At which biaxial strain in the (001) plane does the minimum direct gap of NaH (rock salt) reach 5.73 eV, within 0.01 eV? Calculations with HSE06 in VASP are used to find out. Structure relaxation was done separately, with PBE, ahead of the calculations reported here. For this, the options are -1, 0, +1 and +2 %, with nothing outside that list.

At +2 %, the first result is 5.69 eV. Run one used an extreme setting, and its value was too low. That leaves settings on one side only, and 0 % comes next, giving 5.76 eV. A linear estimate from the last two runs points to about +0.9 %. The closest setting we can use is +1 %, and it gives 5.73 eV. That falls within tolerance, which finishes the search in three runs.